The task is to find the share of Te replaced by Se that puts the density of SnTe (rock salt) at 5.97 g/cm³, with a tolerance of 0.01 g/cm³. We calculate with PBE, using CP2K 2026.2. The available settings are 0, 25, 50, 75 and 100 %. There are no runs at any other setting.

We start at 75 %. That gives 5.91 g/cm³. 100 % next, since the result is too low and a single run shows no direction. It gives 5.85 g/cm³. A linear estimate from the last two runs gives about 50 %. The closest available setting is 50 %, and it gives 5.98 g/cm³. That meets the target of 5.97 g/cm³ within the tolerance, which ends the search.